For SrO (rock salt), we look for the share of Sr replaced by Mg that gives a lattice parameter a of 5.10 Å within 0.03 Å, using PBEsol+D3(BJ) calculations in SIESTA. Runs are possible only at 0, 25, 50 and 75 %, and the search therefore stays within this set.

We start at 25 % and obtain 4.95 Å.

We are below the target and do not yet know the direction, so we probe 0 %. The result is 5.09 Å.

The result meets the target of 5.10 Å within the tolerance, so the search stops here.